**A crystal with a specified longitudinal speed of sound from among crystals of space group Immm**

We sought which of 11 crystals of space group Immm has a longitudinal speed of sound of 4.132 km/s, within 0.200 km/s, calculating the longitudinal speed of sound one candidate at a time with PET-OMat-S in UPET.

The volume per atom of each candidate is known from earlier calculations and is listed in the following table.

```
candidate     volume per atom (Å³)
Hf3Ti2N5                    10.929
MoSn3O8                     12.438
Hf2NiRu                     16.601
Sc3Al2N5                    10.349
TiVSi2                      13.826
Sc2GaN3                     11.032
Co2NiPd2Si10                14.137
Co2Ni3Si10                  13.009
Y2ScN3                      13.693
HfTaB4                       9.540
KNa2Cl3                     26.372
```

In earlier results for crystals of space group Immm, crystals with a larger volume per atom mostly had a lower longitudinal speed of sound, which guides the selection here.

Calculated first, Sc2GaN3 has a longitudinal speed of sound of 8.254 km/s. The value lies above the target, and the next candidate, KNa2Cl3, has a larger volume per atom of 26.372 Å³. It yields 4.141 km/s. This matches the target of 4.132 km/s within the tolerance, so this crystal is the one in question.